Here we look for a biaxial strain in the (0001) plane that brings the maximum zone-centre phonon frequency without LO shift of LaAl2Ge2 (P-3m1) to 314 cm⁻¹. The tolerance is 2 cm⁻¹. The runs use PET-MAD-S 1.6 in UPET. The calculations can be done at -1.5, -0.75, 0, +0.75 and +1.5 %. No other settings are available.

At -0.75 %, the first run gives 306 cm⁻¹. We are below the target, but one run gives no direction. The second run, at -1.5 %, gives 315 cm⁻¹. That is within the tolerance, so the search stops here.